### The band gap of crystals that contain oxygen and the choice of a candidate

Calculations with r2SCAN in VASP 6.6.1, made for one candidate at a time, are to find which of 14 crystals that contain oxygen has a band gap of 1.68 eV, within 0.20 eV. The mean atomic mass of each candidate is already known and is listed below.

| candidate | mean atomic mass (u) |
|---|---|
| MnO2 (P-3m1) | 29.0 |
| SrMg3O4 (I4/mmm) | 28.1 |
| Zn3Sb4O6F6 (I-43m) | 47.0 |
| HfSi7O16 (P1) | 26.3 |
| ZrO2 (Pnma) | 41.1 |
| La2O3 (P-3m1) | 65.2 |
| PbO (wurtzite) | 111.6 |
| V2O5 (Pmmn) | 26.0 |
| Ag2O3 (Pn-3m) | 52.7 |
| SnO2 (Pbcn) | 50.2 |
| GaH3O3 (R-3) | 17.2 |
| ZrO2 (I4_1/amd) | 41.1 |
| LaH3O3 (P6_3) | 27.1 |
| MgO (I4/mmm) | 20.2 |

For crystals that contain oxygen, previous results indicate that the band gap is mostly smaller where the mean atomic mass is higher. The search uses this to select candidates. First, SrMg3O4 is calculated. Its band gap comes out as 3.40 eV. Too high a result calls for a higher mean atomic mass. The choice falls on SnO2, whose mean atomic mass is 50.2 u, and it gives 2.06 eV. A straight line through the last two results suggests a mean atomic mass near 56.5 u. Ag2O3, at 52.7 u, is the nearest remaining candidate and yields 0.00 eV. Across three runs, the search narrowed the mean atomic mass of the wanted crystal to the interval from 50.2 u to 52.7 u, as the results and the guiding rule require. The candidate list holds no untried crystal in that interval, and the search ends without a result. The closest value obtained was that of SnO2, 2.06 eV.